### Pressure as a control parameter for the change in volume per atom of Si5Ge3 (Cm)

The change in volume per atom of Si5Ge3 (Cm) was calculated with GPAW 26.7.0 at the LDA level for several values of the pressure, until a value of -2.297 % was reached within 0.300 %. Runs can be performed only at the settings 2, 4, 6 and 8 GPa, and no intermediate values are accessible.

The first calculation, performed at 4 GPa, yielded -4.021 %. The first result is below the target, so a second point at 6 GPa was calculated to find the direction of change. A value of -5.750 % was obtained. A linear estimate based on the last two results places the target near 2.0 GPa. The closest available setting is 2 GPa, at which -2.125 % was obtained. The deviation from the target of -2.297 % is smaller than the tolerance, and the search was stopped at this point.